**Finding the share of Sr replaced by Ca that gives K2Ba3Sr3 (R3m) a set density**

At which share of Sr replaced by Ca would the density of K2Ba3Sr3 (R3m) come to 2.257 g/cm³, within 0.010 g/cm³? We answered this with PBE runs in Quantum ESPRESSO 7.5. Runs were possible only at 0, 33.3, 66.7 and 100 %.

The search began at 0 %, with a result of 2.498 g/cm³.

With the first run at one end of the range and its value too high, the remaining settings all lay on one side. We ran 33.3 % next and obtained 2.428 g/cm³.

The direction was right but the step too small, so we tried 66.7 %. This gave 2.335 g/cm³.

Following a straight line through the previous two runs to about 95 %, we ran at the nearest setting, 100 %, and obtained 2.250 g/cm³.

That result lay close enough to the target of 2.257 g/cm³, so no further runs were made.